## Search for a target elastic constant C13 among crystals of space group P6/mmm

Question: which of the 16 crystals of space group P6/mmm has an elastic constant C13 of 34 GPa, within 6 GPa? I calculate the elastic constant C13 with PET-OMAD-S in UPET, one candidate at a time. Earlier calculations give the following formation energy for the candidates:

| candidate | formation energy (eV/atom) |
|---|---|
| AlB2 | -0.039 |
| CaHg5 | -0.195 |
| SrGa2Pt3 | -0.856 |
| ZrNbB4 | -0.946 |
| Y3ZrB8 | -0.737 |
| SrSi2 | -0.405 |
| LiPt5 | -0.073 |
| TiNbB4 | -0.973 |
| ZrBe5 | -0.249 |
| BaSi2 | -0.392 |
| HfNbB4 | -0.928 |
| NaCdC12 | 0.018 |
| YSi2 | -0.621 |
| MgSc3B8 | -0.697 |
| HfTi3B8 | -1.090 |
| BaLaAl2Si2 | -0.373 |

My choice follows earlier results for crystals of space group P6/mmm, in which a higher formation energy mostly came with a lower elastic constant C13. I begin with YSi2 and get 45 GPa. Since the value is too high, I pick BaSi2, whose formation energy is higher at -0.392 eV/atom. Result: 31 GPa. This crystal meets the target of 34 GPa, and the search is over.